We want a crystal among 9 crystals that contain yttrium whose effective hole mass is 1.898 mₑ to within 0.060 mₑ. Each candidate is calculated separately with MS2 in VASP 6.6.1. Structure relaxation had been done beforehand with r2SCAN.

The table lists the band gap of each candidate, taken from earlier calculations.

| candidate | band gap (eV) |
|---|---|
| YTaO4 (P2_1/c) | 2.9 |
| YTi2AgO6 (I-42m) | 1.7 |
| Y2Ti2O7 (C2/m) | 4.3 |
| YScBN3 (C2/m) | 0.6 |
| YScGaN3 (C2/m) | 0.9 |
| Y2Hf2O7 (C2/m) | 4.6 |
| YVSe4 (I4_1/amd) | 0.6 |
| YSc4N5 (I4/m) | 0.3 |
| YScAlN3 (C2/m) | 0.6 |

Earlier results for crystals that contain yttrium show that those with a larger band gap mostly have a larger effective hole mass. This guides the choice.

1. YScAlN3 is calculated first and gives 0.416 mₑ.
2. Since the value falls short of the target, we pick YTaO4, with a larger band gap of 2.9 eV. Its result is 3.329 mₑ.
3. A linear estimate from the last two results places the target near a band gap of 1.8 eV. The closest candidate left is YTi2AgO6, at 1.7 eV, which yields 1.867 mₑ.

That matches the target of 1.898 mₑ, and the search among the crystals stops here.